**Biaxial strain in the (001) plane required for a given mean nearest-neighbour distance in ZrNbN2 (P4/mmm)**

The search determines the biaxial strain in the (001) plane at which the mean nearest-neighbour distance of ZrNbN2 (P4/mmm) reaches 2.2285 Å to within 0.0020 Å, using PBE calculations in the unnamed plane-wave code. Values exist only at 0, +1.2, +2.4 and +3.6 %, with no intermediate settings.

At +3.6 % the result is 2.2215 Å. The next run uses +1.2 % and gives 2.2406 Å. It lies on the only remaining side, because the first run, at an extreme setting, was too low. A straight line through the last two runs reaches the target at about +2.7 %, and the nearest available setting, +2.4 %, gives 2.2297 Å. The target of 2.2285 Å is thus met within the tolerance.